### Ag2Te (P2_1/c): the biaxial strain in the (001) plane required for a specified volume per atom

The question addressed here was at which biaxial strain in the (001) plane the volume per atom of Ag2Te (P2_1/c) would equal 22.903 Å³ to within 0.030 Å³. It was answered with r2SCAN calculations in the unnamed code. The grid of settings comprised -1.5, -0.75, 0, +0.75 and +1.5 % only.

At 0 %, the initial calculation yielded 23.058 Å³. Because stretching a crystal usually gives it more volume, and the result up to that point was too high, -0.75 % was chosen next. It gave 22.893 Å³. This agreed with the target of 22.903 Å³ within the tolerance, and no more runs were needed after two runs.